## Using the biaxial strain in the (0001) plane to reach a target volume per atom for Hg2AsF (P-6m2)

Using PBE in Quantum ESPRESSO, we will search for the biaxial strain in the (0001) plane at which the volume per atom of Hg2AsF (P-6m2) comes to 25.24 Å³, allowing a deviation of 0.06 Å³. Before you choose, check which settings are available. The calculations exist only for -1.5, -0.75, 0, +0.75 and +1.5 %.

At 0 %, the first run comes out at 24.63 Å³. So far the value is too low. Since stretching a crystal usually gives it more volume, the next setting should lie on the side this points to, so we try +1.5 %. It gives 25.22 Å³. That is within the tolerance of the target, so the search is finished.